Using GFN1-xTB in tblite, we look for the biaxial strain in the (0001) plane that brings the density of AlGa2In3P6 (P31m) to 3.912 g/cm³, within 0.010 g/cm³. We treat the settings as a discrete list: -2, -1, 0, +1 and +2 %. A run at any value outside this list is not possible.

Our first setting is 0 %. It gives 4.025 g/cm³. The value so far is too high. Since stretching a crystal usually lowers its density, we move to +2 %, which gives 3.912 g/cm³. This is within the tolerance, so the search stops here.